## Search of crystals that contain carbon by elastic constant C13

We look for a crystal with an elastic constant C13 of 136.6 GPa, allowing 4.0 GPa. There are 11 candidates, all crystals that contain carbon. The calculations use PET-OMat-S in UPET, one candidate at a time.

Each candidate has a known formation energy from earlier calculations. See the table.

```
candidate,structure,formation energy (eV/atom)
Si11C,R3,0.0926
Nb2SnC,P6_3/mmc,-0.4646
ZrVC2,P4/mmm,-0.5000
Hf4AlGeC2,P-6m2,-0.7924
HfTaNbC3,I4mm,-0.7400
GeSnPbC,P-4m2,0.7674
Hf3W3CN5,P3m1,-0.7965
ZrTaAlC,P6_3mc,-0.6449
Zr3Al2W3C4,P3m1,-0.4525
VSi5C6,P3m1,-0.1466
Si3Ge3SnC,R3m,0.2731
```

Among crystals that contain carbon, earlier results link formation energy and elastic constant C13. A higher formation energy mostly means a lower elastic constant C13. We pick candidates on that basis.

We begin with Hf3W3CN5 and get 231.2 GPa.

The value is too high. A higher formation energy should help, so we try Si11C (0.0926 eV/atom). It gives 39.7 GPa.

A straight line through the last two results puts the target at a formation energy of about −0.3573 eV/atom. Of those left, Zr3Al2W3C4 comes nearest, with −0.4525 eV/atom. It gives 136.7 GPa.

So this is the crystal we wanted. It meets 136.6 GPa.